The question is at which share of Ge replaced by Si the density of GeSn (R3m) reaches 4.8 g/cm³, within 0.1 g/cm³. I answered it with calculations using PBEsol in the unnamed plane-wave code. Settings other than 0, 40, 60, 80 and 100 % could not be run, so only those values are covered.

First try: 60 %, which gives 5.0 g/cm³. Since the value is too high and a single point gives no direction, I tried 0 % next, which gives 5.5 g/cm³. Based on a straight line through the previous two runs, about 84 % should do it. Running at 80 %, the nearest option, gives 4.8 g/cm³. Close enough: the result is within tolerance, and three runs were needed in total.